The question here is which of 12 crystals of space group Cmm2 has a minimum optical phonon frequency of 54.78 cm⁻¹, to within 2.00 cm⁻¹. I calculated the minimum optical phonon frequency of the candidates one after another with PET-OMAD-S, using UPET. From earlier calculations, I compiled the bulk modulus of all candidates, as listed below.

```
candidate    bulk modulus (GPa)
Ta3NbWMo3                217.94
Si3Ge2PbC2                90.36
Ga2In2SbP3                62.36
TaNb2WO8                 250.21
Si5GeSn2                  69.02
HfTiW2O8                 241.20
Nb2WMoSi8                181.65
Si4GeSn3                  61.66
Hf2WMoSi8                162.90
Sc2Al3In3N8              155.57
TiVW2S8                  116.75
TaNbMo2                  206.32
```

I chose candidates using a trend seen in earlier results for crystals of space group Cmm2: those with a higher bulk modulus mostly also have a higher minimum optical phonon frequency.

I began with Sc2Al3In3N8 and found a minimum optical phonon frequency of 95.79 cm⁻¹.

This is too high, so I turned to a crystal with a lower bulk modulus: Si4GeSn3, whose bulk modulus is 61.66 GPa. It gave 48.92 cm⁻¹.

Drawing a straight line through the two most recent points, I expect the target at a bulk modulus of roughly 73.40 GPa. I therefore calculated Si5GeSn2, whose bulk modulus of 69.02 GPa is the closest left, and obtained 54.74 cm⁻¹.

This agrees with 54.78 cm⁻¹ within the tolerance, so no further candidates needed to be examined.